The following question is considered: which of 9 crystals that contain hafnium has a band gap of 2.42 eV, within 0.10 eV? The band gap is obtained with revPBE in GPAW, one candidate after another. Relaxation of the crystal structures had been carried out with PBE before the present calculations were made.

For all candidates the mean atomic mass is known in advance. The values are given in the following table.

```
candidate,mean atomic mass (u)
SrZrHfSnO6 (R3m),57
HfVW (Imma),138
HfTiO4 (P-4m2),48
Zr2HfVS8 (C2/m),56
Hf3GeO8 (Pmmm),61
Zr3HfS8 (P-4m2),59
Zr3HfO8 (P-4m2),48
Zr3HfSe8 (P-4m2),90
Hf4AlN3 (P6_3/mmc),98
```

The selection makes use of the observation, from earlier results for crystals that contain hafnium, that a higher mean atomic mass is mostly accompanied by a smaller band gap.

1. For the first candidate, Zr3HfSe8, the calculation gives 0.39 eV.
2. The value is too low. The next candidate is therefore HfTiO4, whose mean atomic mass is lower, at 48 u, and for which 2.41 eV is obtained.

With this, the crystal that was sought has been found.